Screening of crystals that contain titanium for a target bulk modulus

Among 13 crystals that contain titanium, one with a bulk modulus of 144 GPa (tolerance 8 GPa) is sought. Each candidate is calculated in turn at the PBEsol level in the unnamed code.

Values of volume per atom for each candidate, from earlier calculations, are listed below.

| candidate | structure | volume per atom (Å³) |
|---|---|---|
| Ti3MoSi4 | Pmmm | 14.13 |
| TiMoN2 | P312 | 9.60 |
| Ti3TaAl2N2 | P3m1 | 13.08 |
| ScTiN2 | R-3m | 10.08 |
| TiVO4 | Pnc2 | 9.83 |
| HfTiZn2O6 | R3 | 10.79 |
| Y3TiN4 | Cmmm | 12.85 |
| ZrTiSn2O6 | R3m | 13.35 |
| Ti2InGe | P6_3/mmc | 18.84 |
| Sr2Ti2P2OF2 | I4/mmm | 16.57 |
| HfTiWC3 | P3m1 | 10.72 |
| TiVC2 | P4/mmm | 9.27 |
| Zr2Ti2SiGe | P4mm | 17.66 |

The selection uses a trend from earlier results for crystals that contain titanium: where the volume per atom is larger, the bulk modulus is mostly lower.

TiVC2 is calculated first and gives 296 GPa. Since the value is above the target, Ti3MoSi4 is chosen next for its larger volume per atom of 14.13 Å³. It yields 158 GPa. The result exceeds the target. The next candidate has a larger volume per atom: Sr2Ti2P2OF2 (16.57 Å³), which gives 88 GPa. The search terminates here, after three runs, with no crystal found. The current results, read against the search rule, indicate a volume per atom between 14.13 Å³ and 16.57 Å³ for the wanted crystal. No remaining candidate has a volume per atom within these limits. The closest computed value was 158 GPa, for Ti3MoSi4.